### Finding the biaxial strain in the (0001) plane for a target volume per atom in SiC (P6_3mc)

At which biaxial strain in the (0001) plane does the volume per atom of SiC (P6_3mc) come to 10.504 Å³, within 0.020 Å³? This is answered with calculations in LAMMPS, using MEAM. We can run calculations at the following settings only: 0, +0.75, +1.5 and +2.25 %.

At 0 %, the first run gives 10.351 Å³. The last value was too low. It is known that stretching a crystal usually gives it more volume. We therefore try +0.75 %. With this setting the result is 10.495 Å³. This is within the tolerance of the target. The search stops here.